The aim is to find, among 9 films with (10-11) faces, a crystal with a surface energy of 1.030 J/m², allowing 0.060 J/m². Calculations with EAM in LAMMPS are done for one candidate after another. Earlier calculations provide the mean nearest-neighbour distance for all of the candidates, summarised in the table that follows.

| candidate | crystal structure | film | mean nearest-neighbour distance (Å) |
|---|---|---|---|
| AlAu4(10-11) | R-3m | 5.1 Å | 2.71 |
| Ni3Au2(10-11) | R-3m | 9.4 Å | 2.52 |
| AlCu4(10-11) | R-3m | 9.2 Å | 2.51 |
| Ru(10-11) | hcp | 4.1 Å | 2.63 |
| NiCu4(10-11) | R-3m | 4.3 Å | 2.45 |
| Cu3Pd2(10-11) | R-3m | 4.7 Å | 2.47 |
| Mg(10-11) | R-3m | 11.0 Å | 3.14 |
| Ni(10-11) | R-3m | 10.5 Å | 2.48 |
| Al(10-11) | P6_3/mmc | 7.8 Å | 2.79 |

Within films with (10-11) faces, earlier results link a larger mean nearest-neighbour distance to a lower surface energy in most cases, which offers a guide for the search.

We begin with Mg(10-11), for which the calculation gives 0.371 J/m². That falls short of the target, which points to a smaller mean nearest-neighbour distance. The next candidate is AlAu4(10-11) (2.71 Å), and it yields 1.011 J/m². Since this result falls within the tolerance, this is the crystal that was sought, found after two runs.